The task was to find the biaxial strain in the (111) plane that brought the maximum zone-centre phonon frequency without LO shift of Cd4Te3Se (P-43m) to 227.5 cm⁻¹, within 0.7 cm⁻¹. Calculations were done with Stillinger-Weber in LAMMPS 22 Jul 2025. The available runs covered -3, -1.5, 0, +1.5 and +3 % and no other settings.

A first run at +3 % gave 220.5 cm⁻¹. Because the first run, at an extreme setting, already gave a value that was too low, the search could only move in one direction. 0 % came next and gave 228.0 cm⁻¹.

It was within the tolerance, so the search stopped there. Interpolated between the runs, 227.5 cm⁻¹ itself corresponded to about +0.20 %.